The task is to find the strain along [110] under uniaxial stress that gives Ir (fcc) a Fermi velocity of 7.832 ×10⁵ m/s. The result may differ from the target by 0.008 ×10⁵ m/s. Each run uses vdW-DF-cx in VASP. Runs can be carried out at -0.8, 0, +0.8 and +1.6 % and at no other settings.

The first setting tried is 0 %. The calculation gives 7.803 ×10⁵ m/s. The first value lies below the target. One run cannot tell which way to move. A second run at -0.8 % gives 7.835 ×10⁵ m/s. This value is close enough to 7.832 ×10⁵ m/s. The search ends after two runs. An interpolation between the runs puts exactly 7.832 ×10⁵ m/s at about -0.725 %.